Finding the pressure that gives HfWMoN3 (Imm2) a set volume per atom

The task was to find the pressure that brought the volume per atom of HfWMoN3 (Imm2) to 11.06 Å³, within 0.01 Å³. Calculations were done with r2SCAN in the unnamed plane-wave code. Runs were possible only at 0, 2.5, 5 and 7.5 GPa.

Starting at 0 GPa, we obtained 11.17 Å³. The value was too high. Since pressure lowers the volume per atom, the next run used 5 GPa, which gave 10.97 Å³.

A straight line through the last two runs reached the target at about 2.7 GPa. The nearest available setting was 2.5 GPa, which gave 11.07 Å³. That result lay close enough to the target of 11.06 Å³, so no further runs were made.